The volume per atom of 15 crystals of space group Cmcm is calculated one by one with SevenNet-0 (SevenNet 0.13.0) until one reaches 17.69 Å³ within 0.40 Å³.

Listed below: candidates and mean atomic mass (known beforehand).

```
candidate,mean atomic mass (u)
LiClO4,17.7
SrSi,57.9
MgSnO3,38.2
TiSiO4,23.3
Li2SeO4,22.4
TaPO4,46.0
MnPO4,25.0
Ag2S,82.6
ScSi,36.5
Y3NbO7,42.9
TaSbO5,54.7
MoSiGe,65.6
MgWO4,45.4
SrRuO3,47.3
Fe2PdPt,103.3
```

Guide for the search: in earlier results for crystals of space group Cmcm, volume per atom mostly rises with mean atomic mass, a higher mean atomic mass going with a larger volume per atom. Run 1, Y3NbO7: volume per atom 13.48 Å³. Below target, so higher mean atomic mass next: MoSiGe, mean atomic mass 65.6 u, gives 14.57 Å³. This is too low, so the next candidate has a higher mean atomic mass: Ag2S, with 82.6 u. It gives 22.13 Å³. Result of the search: none. The target was 17.69 Å³, and the results together with the guiding rule narrowed the mean atomic mass of the wanted crystal to the range 65.6 u to 82.6 u. The untried candidates all lie outside it. Of the three runs made, the one for MoSiGe came nearest, with 14.57 Å³.